Search among 12 crystals that contain germanium for one with a minimum direct gap of 1.642 eV, with a tolerance of 0.200 eV. The minimum direct gap of each candidate is calculated in turn, with PBE0 in PySCF. No relaxation was part of these runs. The structures had already been relaxed with r2SCAN. Already available for every candidate is the mean atomic mass, listed here.

| candidate | mean atomic mass (u) |
|---|---|
| SiGe (P-6m2) | 50.4 |
| TiGeO4 (F-43m) | 30.7 |
| SiGe2Sn (Cm) | 73.0 |
| SiGeO4 (F-43m) | 27.5 |
| SiGe3 (P-6m2) | 61.5 |
| SiGe (Ama2) | 50.4 |
| SiGe3 (P3m1) | 61.5 |
| Si3Ge (P-4m2) | 39.2 |
| GeCO4 (F-43m) | 24.8 |
| Si7Ge (Amm2) | 33.7 |
| KGeI3 (cubic perovskite) | 98.5 |
| Ge3SnS4 (C2/m) | 58.1 |

For crystals that contain germanium, past results show a higher mean atomic mass usually together with a smaller minimum direct gap. Candidates are picked accordingly.

First candidate: Si3Ge, with a minimum direct gap of 2.092 eV. Above target, so the next pick is SiGe (Ama2), whose mean atomic mass, 50.4 u, is higher. Result: 1.723 eV. This is the crystal we were looking for, so the search stops here.